Suppose we need the in-plane stress of Ga4Tl4Se5S3 (P3m1) to be -1.0 GPa, within 0.2 GPa. Calculations with PET-MAD-S 1.6+D3(BJ) in UPET 0.3.1 tell us which biaxial strain in the (0001) plane achieves this. Calculations are available only at the following settings: -2, -1, +1 and +2 %.

The search opens with a run at -2 %, which gives -1.9 GPa. With the result too low, we can rely on a simple physical fact: more stretching needs more tensile stress. The setting that this suggests next is +1 %, and it gives 0.9 GPa. A straight line through the last two runs reaches the target at about -1.0 %. The nearest available setting is -1 %, which gives -0.9 GPa. The result at -1 %, -0.9 GPa, is close enough to -1.0 GPa, so we stop here after three runs.